Out of 15 crystals of space group F-43m that contain sulfur, we want one whose formation energy comes to -0.478 eV/atom, with a tolerance of 0.030 eV/atom. The formation energy is computed with PET-MAD-S 1.6 in UPET, one candidate after another.

The following table gives the known mean atomic mass for each candidate.

<table>
<tr><th>candidate</th><th>mean atomic mass (u)</th></tr>
<tr><td>MgIn4CuS8</td><td>57</td></tr>
<tr><td>TaTeS</td><td>114</td></tr>
<tr><td>NaIn5S8</td><td>61</td></tr>
<tr><td>ReTeS</td><td>115</td></tr>
<tr><td>PtTeS</td><td>118</td></tr>
<tr><td>Al5AgS8</td><td>36</td></tr>
<tr><td>In5AuS8</td><td>73</td></tr>
<tr><td>GaW4S8</td><td>82</td></tr>
<tr><td>In5AgS8</td><td>67</td></tr>
<tr><td>InBH4S</td><td>23</td></tr>
<tr><td>MoTeS</td><td>85</td></tr>
<tr><td>Zn2SeS</td><td>60</td></tr>
<tr><td>In5CuS8</td><td>64</td></tr>
<tr><td>MgIn4HgS8</td><td>67</td></tr>
<tr><td>InBSF4</td><td>33</td></tr>
</table>

Earlier results for crystals of space group F-43m that contain sulfur show that those with a higher mean atomic mass mostly have a higher formation energy. We use this to guide the choice.

For InBSF4, the first crystal we try, the result is -2.075 eV/atom. We are below the target. The next crystal, PtTeS, has a higher mean atomic mass (118 u) and gives -0.448 eV/atom. This is the crystal we were looking for, so the search stops here.